The task: find the biaxial strain in the (001) plane at which the density of Ti4VCN4 (Immm) comes to 5.58 g/cm³, within 0.01 g/cm³. The runs use r2SCAN in VASP. We may pick from -1.6, -0.8, 0, +0.8 and +1.6 %. No other setting can be run.

Run one is at 0 %. It yields 5.46 g/cm³.

Here the result is too low. It is known that stretching a crystal usually lowers its density. Following this, we try −1.6 %. It yields 5.58 g/cm³.

The result matches 5.58 g/cm³ within the tolerance. We stop here.